Using UPET 0.3.1 with PET-OMat-S, runs at several settings were made to find the biaxial strain in the (0001) plane at which the strain normal to the plane of RhRu9 (P-6m2) is 0.630 %, within 0.100 %. Only the settings -2.4, -1.2, +1.2 and +2.4 % were available for the runs.

I started with a run at +2.4 %, which gives −1.485 %.

It is known that a crystal that is stretched in a plane usually gets thinner across it. As the current value was too low, this pointed towards −1.2 %, and that run returned 0.622 %. Since this result lies within the tolerance, the search was complete after two runs.